The thickness of a film with (10-10) faces at which NiTe2 (CdI2 type) attains a prescribed surface energy

The aim is to determine the thickness of a film with (10-10) faces at which the surface energy of NiTe2 (CdI2 type) reaches 0.416 J/m² to within 0.004 J/m². The question is addressed through calculations with PBE in Quantum ESPRESSO. Runs were possible at 6.7, 10, 13.3 and 16.6 Å only, and the discussion below is confined to these settings.

As a starting point, the calculation at 6.7 Å gives 0.360 J/m². The value obtained at the extreme setting used first is too low. This leaves only the settings on one side to be examined, beginning with 10 Å, for which the calculation gives 0.418 J/m². The result agrees with the target of 0.416 J/m² to within the tolerance, so no further runs are required.